Which of 13 crystals that contain sulfur has a minimum direct gap of 1.9 eV, within 0.1 eV? The minimum direct gap is calculated for one candidate at a time with LDA in FLEUR MaX-R8.1. Geometries come from an earlier relaxation with r2SCAN.

Already available for all candidates is the mean atomic mass, listed here.

\begin{tabular}{lrr}
\hline
candidate & structure & mean atomic mass (u) \\
\hline
Pb2TeS & R-3m & 143.51 \\
Na3SbS4 & I-43m & 39.87 \\
InTlS2 & I4/mcm & 95.83 \\
Ge2TeS & R-3m & 76.23 \\
Sc2TeS2 & Immm & 56.33 \\
Mg2Cd4Se3S3 & P3m1 & 69.28 \\
AuBS2 & I-42d & 67.97 \\
CdS & zinc blende & 72.23 \\
MgS & wurtzite & 28.18 \\
BeCd3S4 & I-42m & 59.31 \\
La2S3 & P-3m1 & 74.80 \\
Pb4Te2SeS & C2/m & 149.38 \\
GaPSe2S2 & C2 & 53.79 \\
\hline
\end{tabular}

Earlier results for crystals that contain sulfur show that those with a higher mean atomic mass mostly have a smaller minimum direct gap. This guides the choice of candidates. First comes CdS, whose minimum direct gap comes out as 0.8 eV. The next candidate, Na3SbS4, has a lower mean atomic mass (39.87 u), as the last result was too low. It gives 1.8 eV. This is the crystal that was looked for, and the search ends here.